This search concerns Ta3Si4Ge2 (C222): which share of Ta replaced by Ti gives a formation energy of -0.355 eV/atom, within 0.007 eV/atom? Each run is an optB88-vdW calculation in SIESTA. Only the settings 0, 33.3, 66.7 and 100 % are available, so the search is limited to these values.

We start at 100 % and get -0.386 eV/atom.
The value from the first run, made at the extreme setting, is too low. With only one direction left, we take 66.7 % next. The result is -0.359 eV/atom.
That result is close enough to the target of -0.355 eV/atom, and we stop after two runs.